## Control of the uniaxial stress of TaNbO4 (Pmmm) by strain along [010] under uniaxial stress

The aim was to find the strain along [010] under uniaxial stress that brings the uniaxial stress of TaNbO4 (Pmmm) to 10.8 GPa, within 1.0 GPa. The calculations used PBEsol in VASP. Only the settings -2.4, -1.2, +1.2 and +2.4 % can be computed.

The initial run at +1.2 % resulted in 5.5 GPa.

So far the result is too low. It is known that more stretching needs more tensile stress. The search therefore moves to +2.4 %. There the value is 11.1 GPa.

This lies within the tolerance of the target value. No further runs are needed.

Interpolating between the runs, exactly 10.8 GPa would be reached at about +2.34 %.